## Search for a target minimum direct gap among crystals that contain cadmium

Among 11 crystals that contain cadmium, one is sought whose minimum direct gap equals 4.68 eV within 0.10 eV. Each candidate is calculated in turn with TASK in GPAW. Structural relaxation was done separately, with r2SCAN, before the properties were calculated. Each candidate's mean atomic mass is known beforehand and appears in the following table.

| candidate | mean atomic mass (u) |
|---|---|
| Mg5CdO6 (P4/mmm) | 27.49 |
| CdPb3Te2S2 (Cmm2) | 131.67 |
| Zn3CdTe4 (Pmm2) | 102.37 |
| HgCdTe2 (Pmc2_1) | 142.05 |
| Zn2CdTeSe2 (P3m1) | 88.12 |
| Zn2Cd2Te3Se (P3m1) | 102.17 |
| MgCdGeSnO6 (R3) | 42.40 |
| CdTe (zinc blende) | 120.00 |
| MgCdO2 (Pmmn) | 42.18 |
| Cd3TeS2 (I-4m2) | 88.16 |
| MgHfCdGeO6 (R3) | 48.38 |

Earlier results for crystals that contain cadmium show that those with a higher mean atomic mass mostly have a smaller minimum direct gap. This guides the choice of candidates. Starting with Zn2CdTeSe2, the search obtains a minimum direct gap of 1.13 eV. The value falls short of the target. The next choice is Mg5CdO6, which has a lower mean atomic mass of 27.49 u, and the calculation gives 4.71 eV. That result is within the tolerance, so this is the crystal that was sought.